For KZnP (P6_3/mmc), the biaxial strain in the (0001) plane is sought at which the minimum direct gap equals 0.794 eV within a tolerance of 0.004 eV. The calculations use PBE in Quantum ESPRESSO. At settings other than -1, 0, +1 and +2 %, no runs could be done.

A first run is made at 0 %. It gives 0.880 eV. The value lies above the target. To establish the direction of change, a further run is made at +2 %, which yields 0.795 eV. The result 0.795 eV at +2 % lies within the tolerance. The search ends after two runs.